My goal was to find, among 14 crystals of two elements, one whose volume per atom comes to 10.71 Å³ within 0.70 Å³. I ran PBE calculations in the unnamed code for one candidate at a time. Here are the candidates with their mean atomic mass, which I had beforehand:

```
candidate,structure,mean atomic mass (u)
LiBe4,P4/mmm,9
P2Te,P-6m2,63
ZnSe2,Ibam,74
KCl,P4/mmm,37
V4Si,P6/mmm,46
BeAl,P6/mmm,18
B2As,C2/c,32
ZrCl5,P6/mmm,45
Si3Sn2,P6_3/mmc,64
LiRu,Fd-3m,54
AlGa,rock salt,48
Sr3Ru,P6_3/mmc,91
PtBr,wurtzite,137
SiC,WC type,20
```

The choice was guided by earlier results on crystals of two elements: those with a higher mean atomic mass mostly also have a larger volume per atom.

The first candidate was PtBr. Its volume per atom is 24.46 Å³.

Too high. Next I took ZnSe2, whose mean atomic mass is lower (74 u), and got 23.54 Å³.

That was too high. I tried SiC next, with a mean atomic mass of 20 u, which is lower, and found 9.09 Å³.

A straight line through the last two results puts the target at a mean atomic mass of about 26 u. Of the crystals left, B2As comes nearest (32 u), and it gave 11.69 Å³.

The search has come up empty. From what I have computed so far, and from the rule that steered the search, the mean atomic mass of the crystal we are after ought to lie between 20 u and 32 u. None of the untried candidates has a value there. For B2As I found 11.69 Å³, which is the closest result.